Aim: to find the pressure at which the maximum zone-centre phonon frequency without LO shift of Al4Te2SeS (P3m1) reaches 482.89 cm⁻¹, within 3.00 cm⁻¹. Method: r2SCAN+D4 calculations in the unnamed plane-wave code. No setting other than 0, 2, 4 and 8 GPa can be used in the runs.

An initial run at 0 GPa returns 457.13 cm⁻¹. Since the result at the extreme setting was already too low, the search continues on the one remaining side with 4 GPa, which gives 484.79 cm⁻¹. That lies within the tolerance, and no further runs are needed.